Among 11 crystals of space group P-6m2, one with a maximum zone-centre phonon frequency without LO shift of 381 cm⁻¹ (tolerance 20 cm⁻¹) is sought. Candidates are calculated one by one using PET-OMAD-S in UPET 0.3.1. For each candidate, the volume per atom from earlier calculations is as follows.

<table>
<tr><th>candidate</th><th>volume per atom (Å³)</th></tr>
<tr><td>Pd2SnBi</td><td>20.87</td></tr>
<tr><td>Hf3MoN4</td><td>10.92</td></tr>
<tr><td>Mg4CuAs3</td><td>21.11</td></tr>
<tr><td>AuBiS2</td><td>27.13</td></tr>
<tr><td>TiAlWC</td><td>13.17</td></tr>
<tr><td>TiTaCu2</td><td>14.47</td></tr>
<tr><td>TaW2N3</td><td>10.29</td></tr>
<tr><td>ZrTiC2</td><td>11.26</td></tr>
<tr><td>Ta2NbP3</td><td>15.48</td></tr>
<tr><td>Sn2SbI</td><td>32.69</td></tr>
<tr><td>HfNb3</td><td>18.81</td></tr>
</table>

The choice of candidates follows a trend seen earlier for crystals of space group P-6m2. Where the volume per atom is larger, the maximum zone-centre phonon frequency without LO shift is mostly lower.

The search begins with ZrTiC2, for which the result is 628 cm⁻¹. Too high. Moving to a larger volume per atom, Pd2SnBi (20.87 Å³) is calculated and yields 199 cm⁻¹. Linear estimate from the last two points: volume per atom about 16.79 Å³. The closest remaining candidate is Ta2NbP3, at 15.48 Å³, which yields 397 cm⁻¹. This crystal meets the target, and no further candidates need to be checked.